### Finding the biaxial strain in the (0001) plane at which Ru4SiGe3 (R3) reaches a target in-plane stress

The task is to find the biaxial strain in the (0001) plane at which Ru4SiGe3 (R3) has an in-plane stress of -8.420 GPa, to within 0.800 GPa. Calculations with PBEsol, performed in GPAW, provide the answer. Each run must use one of the following settings: -2, -1, +1 and +2 %.

At -1 %, the calculation yields -4.329 GPa. Because the current value is too high and more stretching needs more tensile stress, the setting is moved accordingly. The run at -2 % gives -8.927 GPa. Since this is within the tolerance, the search is complete.